Target: a minimum direct gap of 0.637 eV (tolerance 0.020 eV) for Zn4S3O (P3m1), to be reached by adjusting the biaxial strain in the (0001) plane. Method PBEsol, code Quantum ESPRESSO 7.5. Only the settings -2, -1, 0, +1 and +2 % are available for runs.

A first calculation at −2 % yields 0.524 eV.
The value from the first run, taken at a range limit, is under the target. The search continues on the one open side with −1 %, which gives 0.635 eV.
This matches the target within tolerance. Two runs in total.